At which strain along [110] under uniaxial stress does the volume per atom of Sr2NbRuO6 (P4/mmm) come to 12.898 Å³, within 0.010 Å³? This is determined here with PBE calculations carried out in VASP 6.6.1. It should be kept in mind that the runs are restricted to the settings -2, -1, 0, +1 and +2 %.

The first calculation, at 0 %, gives 12.968 Å³. So far the value is too high. Since stretching a crystal usually gives it more volume, the next setting should lie on the side that corrects this, and −1 % was chosen. It gave 12.918 Å³. This moved towards the target without reaching it. Continuing in the same direction, a run at −2 % gives 12.867 Å³. Since the target of 12.898 Å³ falls between the results for −2 % and −1 %, and these are neighbouring settings, no setting in between is available to try. Neither result is within the tolerance, so the search stops here. The better of the two is −1 %, with 12.918 Å³, and interpolating linearly gives about −1.4 % as the point where the target would be met.